Calculations with PBE, performed in GPAW 26.7.0, are used to locate the biaxial strain in the (0001) plane at which MgSiO3 (R-3) has a density of 3.77 g/cm³, within 0.01 g/cm³. Calculations are available only at the following settings: -3, -2, -1 and 0 %.

The first run, at 0 %, gives 3.66 g/cm³.

It is well established that stretching a crystal usually lowers its density. As the current result was too low, the setting -2 % was the sensible next choice, and it returned 3.77 g/cm³. With this result inside the tolerance, the search is complete after two runs.